# Selecting from crystals of space group Fm-3m by elastic constant C11

The goal is an elastic constant C11 of 334.7 GPa, within 5.0 GPa. We test 9 crystals of space group Fm-3m one by one, using MACE-MPA-0 in MACE 0.3.16. The table lists the formation energy of each candidate, taken from earlier calculations.

\begin{tabular}{lr}
\hline
candidate & formation energy (eV/atom) \\
\hline
Ca2SbPO6 & -2.137 \\
NiW3 & 0.263 \\
TiTaPb2O6 & -2.353 \\
LaYSc2O6 & -3.351 \\
ScPb2AsO6 & -1.914 \\
LaYGa2O6 & -2.684 \\
LuAl2BiO6 & -2.714 \\
Au3Sn & -0.035 \\
NaTiTa2O6 & -2.440 \\
\hline
\end{tabular}

The choice follows a trend from earlier results for crystals of space group Fm-3m: where the formation energy is higher, the elastic constant C11 is mostly lower. We start with Au3Sn. It gives 81.0 GPa. Since the value is too low, we try LaYSc2O6. Its formation energy of −3.351 eV/atom is lower. The result is 341.0 GPa. Too high, so a crystal with a higher formation energy is tried: LuAl2BiO6, at −2.714 eV/atom, which gives 332.6 GPa. The result is close enough to 334.7 GPa, so this is the crystal looked for.